This search targets a band gap of 1.493 eV, within 0.020 eV, for YSc2In2N5 (C2/m). The variable is the share of In replaced by Al, and r2SCAN calculations in GPAW 26.7.0 supply each value. We restrict the runs to 0, 25, 50 and 75 %, and no intermediate settings are computed.

Starting at 75 %, we find 1.427 eV. The initial run, at the extreme setting, undershoots. Since nothing lies further out, the search continues inward with 50 %, which returns 1.491 eV. The value now falls within the tolerance, which ends the search after two runs.